**The share of Bi replaced by Sb required for a target lattice parameter a of Bi6Te3Se4S2 (P-1)**

The lattice parameter a of Bi6Te3Se4S2 (P-1) should reach 7.2947 Å, within 0.0050 Å. The share of Bi replaced by Sb needed for this is found from PET-OMat-S+D3(BJ) calculations in UPET. Calculations are available only at the following settings: 0, 33.3, 50 and 83.3 %.

A first run is made at 33.3 %. It gives 7.2389 Å.

Since the value is too low and its trend unknown, a second run is made at 50 %. It yields 7.2286 Å.

The change moved away from the target. A run on the other side, at 0 %, gives 7.2966 Å.

The result meets the target of 7.2947 Å within the tolerance, so no further run is needed. The search took three runs.

Exactly 7.2947 Å would follow at about 1.1 %, by interpolation between the runs.

All runs, in the order performed, are collected in the table below.

| share replaced (%) | a (Å) |
|---|---|
| 33.3 | 7.2389 |
| 50 | 7.2286 |
| 0 | 7.2966 |